### Reaching a set minimum direct gap in KF (rock salt) by changing the thickness of a film with (001) faces

Target: a minimum direct gap of 5.370 eV for KF (rock salt), with a tolerance of 0.006 eV. We vary the thickness of a film with (001) faces and calculate each case with PBE+D4 in CP2K 2026.2. Before these calculations, the structures had been relaxed with PBEsol. The available runs are at 5.3, 10.6, 16 and 21.3 Å only.

Run one, at 10.6 Å: 5.331 eV. This is below the target, and one run is not enough to know which way to move. At 5.3 Å the result is 5.179 eV.

That made it worse. Going the other way, to 16 Å, gives 5.357 eV. That step went the right way but not far enough, so we go on to 21.3 Å. It gives 5.371 eV. That lands within the tolerance around the target 5.370 eV, and we stop.